Out of 12 crystals that contain nitrogen, which one has a transverse speed of sound of 3.627 km/s, to within 0.100 km/s? I calculated the candidates one by one with WC in SIESTA 5.4.2. For each candidate we already have the volume per atom from earlier calculations:

<table>
<tr><th>candidate</th><th>structure</th><th>volume per atom (Å³)</th></tr>
<tr><td>ScN</td><td>rock salt</td><td>11.2</td></tr>
<tr><td>GaInN2</td><td>P-4m2</td><td>13.6</td></tr>
<tr><td>Zr2N2O</td><td>I4/mmm</td><td>17.7</td></tr>
<tr><td>Ca6Sb2AsN</td><td>Fm-3m</td><td>26.5</td></tr>
<tr><td>NbN</td><td>rock salt</td><td>10.6</td></tr>
<tr><td>VN</td><td>rock salt</td><td>8.6</td></tr>
<tr><td>MgZrN2</td><td>R-3m</td><td>11.5</td></tr>
<tr><td>SrLi4N2</td><td>I4_1/amd</td><td>14.1</td></tr>
<tr><td>YIn2N3</td><td>P-3m1</td><td>13.3</td></tr>
<tr><td>MgSnN2</td><td>R-3m</td><td>11.5</td></tr>
<tr><td>TiN</td><td>rock salt</td><td>9.4</td></tr>
<tr><td>InN</td><td>zinc blende</td><td>15.9</td></tr>
</table>

In crystals that contain nitrogen, the volume per atom and transverse speed of sound have tended to move in opposite directions in earlier results: a larger volume per atom mostly means a lower transverse speed of sound. That guides the search.

For the first calculation I took Zr2N2O. The result is 2.919 km/s. That is too low, so the next candidate should have a smaller volume per atom: InN, with 15.9 Å³. It gives 2.661 km/s. With InN the value went the wrong way, contrary to the expected trend. The volume per atom clearly does not determine everything. Since the result is too low, I moved to a crystal with a smaller volume per atom, namely MgZrN2 (11.5 Å³), which gives 5.063 km/s. A linear estimate based on the last two results points to a volume per atom of around 14.1 Å³. I took SrLi4N2, whose volume per atom of 14.1 Å³ is closest, and got 3.618 km/s. This crystal matches the target within tolerance, which ends the search.